For 8 crystals of space group P3_221, the task is to find one whose longitudinal speed of sound equals 4.06 km/s within 0.10 km/s, by calculating the longitudinal speed of sound of single candidates in GPAW with PBEsol. For each candidate, the volume per atom has been obtained in earlier calculations. These values are listed here.

<table>
<tr><th>candidate</th><th>volume per atom (Å³)</th></tr>
<tr><td>SiS2</td><td>21.06</td></tr>
<tr><td>SiSe2</td><td>24.75</td></tr>
<tr><td>GeO2</td><td>13.64</td></tr>
<tr><td>Se</td><td>23.89</td></tr>
<tr><td>AlNO4</td><td>9.83</td></tr>
<tr><td>Te</td><td>31.71</td></tr>
<tr><td>HgTe</td><td>29.84</td></tr>
<tr><td>SiO2</td><td>12.86</td></tr>
</table>

The choice of candidates is guided by earlier results for crystals of space group P3_221, in which a larger volume per atom mostly goes with a lower longitudinal speed of sound.

1. Starting with Se, a value of 3.23 km/s was obtained.
2. Being below the target, the result points to a smaller volume per atom. For GeO2 (volume per atom 13.64 Å³), the calculation gave 4.01 km/s.

With this result inside the tolerance, the search among the crystals was concluded after two runs.